Search over pressure for a target lattice parameter c in Na5LiSe6 (P-62m)

The task is to find the pressure at which the lattice parameter c of Na5LiSe6 (P-62m) reaches 5.4280 Å, within 0.0100 Å, using PET-MAD-S 1.6 calculations in UPET 0.3.1. Only the settings 0, 1.5, 3, 4.5 and 6 GPa were available for the runs.

The first run, at 4.5 GPa, gives 5.4751 Å.

With the value too high, the choice of the next setting follows from the fact that pressure usually shortens the lattice parameters. It is 6 GPa, with a result of 5.4325 Å.

Here the target of 5.4280 Å is met within the tolerance, after two runs in total.